We look for the biaxial strain in the (0001) plane at which MnCoC2O6 (R-3) has a volume per atom of 9.935 Å³. A deviation of up to 0.010 Å³ is accepted. Each run is a PBE calculation with VASP 6.6.1. Only the settings -2.25, -1.5, -0.75 and 0 % are available for runs.

At 0 %, the first calculation gives 10.008 Å³.

So far the result is too high. From physics, stretching a crystal usually gives it more volume. The next setting is chosen on the side this points to. −1.5 % gives 9.860 Å³.

A linear estimate from the last two points puts the target near −0.74 %. We run −0.75 %, the closest setting. It gives 9.930 Å³.

That is close enough to 9.935 Å³. We stop after three runs.